**A search through crystals that contain zinc for a given band gap**

We search 11 crystals that contain zinc for a band gap of 2.0 eV, within 0.1 eV. Each candidate needs its own calculation. These use r2SCAN in VASP. For each candidate, the formation energy is already known from previous calculations. The table collects them.

| candidate | structure | formation energy (eV/atom) |
|---|---|---|
| ScZn2Ge2 | I4/mmm | -0.22 |
| CdZnS2 | I-42d | -0.88 |
| KZnCO3F | P-6m2 | -1.87 |
| Zn3Sb2 | Pn-3m | 0.10 |
| K4ZnP2 | R-3m | -0.52 |
| ZnCd3Te2Se2 | Amm2 | -0.64 |
| MgZnCd2S4 | Cm | -1.04 |
| ZnSnPbSe4 | I-4 | -0.49 |
| Zn2C | P4_2/mnm | 0.55 |
| ZnCN2 | I-42d | -0.21 |
| Zn2Si2SbAsP2 | P1 | -0.24 |

For crystals that contain zinc, earlier results link two properties. A higher formation energy mostly comes with a smaller band gap. We pick candidates with this in mind.

First comes Zn2C. The calculated band gap is 0.0 eV.

The last result is too low. We therefore try K4ZnP2, whose formation energy of -0.52 eV/atom is lower. This gives 1.3 eV.

The last two results give a linear estimate. The target should lie at a formation energy of about -1.10 eV/atom. Among those left, MgZnCd2S4 is closest at -1.04 eV/atom. It yields 2.2 eV.

By a straight line through the last two results, we need a formation energy of about -0.92 eV/atom. CdZnS2 has -0.88 eV/atom, the nearest value left. Its result is 2.0 eV.

The target of 2.0 eV is met by CdZnS2, with 2.0 eV. In total we made four runs.